# Target lattice parameter c of W4Si3Ge5 (Imm2): scan over pressure

We searched for the pressure that brought the lattice parameter c of W4Si3Ge5 (Imm2) to 7.902 Å, within 0.008 Å, using PBEsol calculations in GPAW 26.7.0. The available settings were 0, 5, 10 and 15 GPa, and no runs were made at other values.

At 0 GPa, the first calculation gave 8.054 Å.

The value at that point was too high. Since pressure usually shortens the lattice parameters, the next run used 10 GPa, which gave 7.946 Å.

Drawing a straight line through the last two results gave about 14.1 GPa for the target. The run at 15 GPa, the nearest possible setting, gave 7.901 Å.

This met the requirement, and no further runs were made.